This search fixes the thickness of a film with (100) faces for which TiO2 (Pbcn) reaches an ionisation energy of 7.815 eV, give or take 0.006 eV. Calculations: PBEsol, the unnamed code. The only settings we can calculate are 4.5, 6.8, 9.1 and 11.3 Å.

At 11.3 Å the calculation returns 7.774 eV. At the extreme setting tried first, the value is too low, so only one direction is open. The next run takes 9.1 Å and returns 7.784 eV.

The trend is right but the step too small. We push on to 4.5 Å and obtain 7.886 eV. Since the results at 4.5 Å and 9.1 Å bracket the target, we try 6.8 Å, which lies in between, and get 7.816 eV. Done after four runs: 6.8 Å yields 7.816 eV, close enough to 7.815 eV.